We seek the share of Si replaced by Ge at which ZrHfCo4Si4 (Cmmm) has a lattice parameter b of 9.827 Å, to within 0.020 Å, and we use PBE in VASP to find it. We can run the calculation only at 0, 25, 50, 75 and 100 %.

The first run, at 75 %, gives 9.955 Å. We are above the target but cannot yet tell which way to move, so we calculate at 25 % as well. This gives 9.744 Å.

A linear estimate from the last two runs places the target near 45 %. We run at 50 %, the closest available setting, and obtain 9.838 Å. The result is close enough to the target of 9.827 Å, so no further run is needed.